### Search for a given density among crystals of space group C2/m

Among 16 crystals of space group C2/m, the one sought has a density of 9.7 g/cm³, allowing 0.4 g/cm³. Its density is obtained candidate by candidate with PET-OMAD-S in UPET.

The table lists the candidates with their known mean atomic masses.

| candidate | mean atomic mass (u) |
|---|---|
| NbAs2 | 80.9 |
| InCdS2Br | 74.3 |
| ZrHfC2 | 73.4 |
| Pb7SeS6 | 123.0 |
| TaW3Si8 | 79.8 |
| Al2Cu | 39.2 |
| Na | 23.0 |
| NaCo2CuO4 | 33.5 |
| Li6H5F | 5.5 |
| CuAu3Sn4 | 141.2 |
| Na2LiCo3O6 | 27.1 |
| ZrHfTi2S8 | 51.8 |
| Li2ScAg2 | 54.9 |
| Pd2RhIr | 127.0 |
| Sc3AlIn2N6 | 39.6 |
| ZrHfSn2S8 | 63.6 |

Earlier results for crystals of space group C2/m show that those with a higher mean atomic mass mostly have a higher density. This guides the choice among the candidates. The first candidate is Pd2RhIr, with a density of 15.0 g/cm³. Too high a value calls for a lower mean atomic mass. The candidate ZrHfC2, with 73.4 u, is calculated next and gives 9.8 g/cm³. The search ends here, since this crystal meets the target of 9.7 g/cm³.